Screening of crystals with the wurtzite structure by maximum zone-centre phonon frequency without LO shift

Which of 12 crystals with the wurtzite structure has a maximum zone-centre phonon frequency without LO shift of 355 cm⁻¹, within 10 cm⁻¹? The maximum zone-centre phonon frequency without LO shift is calculated with PBEsol in SIESTA, one candidate at a time.

From earlier calculations, the bulk modulus is available for every candidate. These values are tabulated below.

```
candidate  bulk modulus (GPa)
HgTe                    48.20
GaSb                    49.84
CdO                    101.01
InSb                    43.47
GaN                    181.13
AlP                     84.00
AlAs                    71.61
MgS                     55.44
CdTe                    43.88
AlSb                    54.07
InAs                    56.16
InP                     65.56
```

The selection was guided by earlier results for crystals with the wurtzite structure, according to which those with a higher bulk modulus mostly have a higher maximum zone-centre phonon frequency without LO shift.

First run, GaN: maximum zone-centre phonon frequency without LO shift 676 cm⁻¹.

Too high. Next is AlP, whose bulk modulus is lower (84.00 GPa). Result: 440 cm⁻¹.

Above target, hence a candidate with a lower bulk modulus: InP (bulk modulus 65.56 GPa) gives 327 cm⁻¹.

A straight line through the last two results puts the target at a bulk modulus of about 70.13 GPa. Of those left, AlAs comes nearest (71.61 GPa) and gives 360 cm⁻¹.

This matches the target within the tolerance, and the search ends with this crystal.